We want the biaxial strain in the (001) plane at which Nb2Re2TeSe7 (Pm) has a mean nearest-neighbour distance of 2.5539 Å. A deviation of up to 0.0010 Å is acceptable. The calculations use PBE+D3(BJ) in VASP. Only the settings -3, -1.5, 0, +1.5 and +3 % are open to us.

The starting point is 0 %. There the value is 2.5605 Å. So far the value is too high. We know that stretching a crystal usually moves its atoms apart. The search therefore moves to -3 %. The result is 2.5494 Å. A straight line through the last two runs reaches the target at about -1.8 %. The nearest available setting is -1.5 %. It gives 2.5541 Å. The result is close enough to 2.5539 Å. The search is complete after three runs.